The question to be answered is at which thickness of a film with (010) faces the minimum direct gap of Cd4Se3S (Cm) reaches 1.739 eV, within 0.040 eV. It is answered by calculations with PBE in Quantum ESPRESSO. Only a limited set of settings is available for the calculations, namely 4.3, 6.5, 8.7 and 10.8 Å.

A first run is made at 10.8 Å, and a value of 1.406 eV is obtained. The first run was made at the extreme setting, and the value obtained is too low. Only settings on one side remain, so 6.5 Å is taken next. It gives 1.748 eV. The required value, 1.739 eV, is reproduced within the tolerance, and the search is concluded.